At which biaxial strain in the (001) plane does the volume per atom of SrTiO3 (I4/mcm) reach 12.05 Å³, within 0.03 Å³? PET-OMat-S calculations in UPET 0.3.1 answer this. Runs can be done only at -3.6, -2.4, -1.2 and 0 %.

The first run, at 0 %, gives 12.23 Å³.

So far the result is too high, and stretching a crystal usually gives it more volume. The search therefore moves to -1.2 % and obtains 12.05 Å³.

That meets the target 12.05 Å³ within the tolerance. Search complete after two runs.